Here the search runs over 9 films with (100) faces. The aim is an ionisation energy of 4.6 eV, within 0.1 eV, and each candidate is calculated separately with PBE in VASP.

Earlier calculations give the mean nearest-neighbour distance of every candidate. These values are collected in the following table.

| candidate | crystal structure | film | mean nearest-neighbour distance (Å) |
|---|---|---|---|
| AlB2N3(100) | I-4m2 | 5.4 Å | 1.505 |
| Sc2GeTe2Se2(100) | Imm2 | 8.5 Å | 2.681 |
| ZnSiN2(100) | Pna2_1 | 10.6 Å | 1.775 |
| Pd3Pt3Se2S4(100) | – | 9 Å, Se at the surface | 2.324 |
| GaIn2P3(100) | I-4m2 | 4.1 Å | 2.423 |
| LaZnSbO(100) | P4/nmm | 8.5 Å | 2.472 |
| ZnO(100) | P4_2/mnm | 5.6 Å | 1.891 |
| Ga5Sb4As(100) | Imm2 | 8.7 Å | 2.600 |
| Al2InP3(100) | Imm2 | 8.0 Å | 2.385 |

Within films with (100) faces, earlier results show a larger mean nearest-neighbour distance mostly paired with a lower ionisation energy, and this is what guides the choice here.

The first candidate is Al2InP3(100), whose ionisation energy comes out as 5.6 eV. This is too high, so the next candidate should have a larger mean nearest-neighbour distance: Sc2GeTe2Se2(100), with a mean nearest-neighbour distance of 2.681 Å. It gives 4.6 eV. This crystal is therefore the one we were looking for.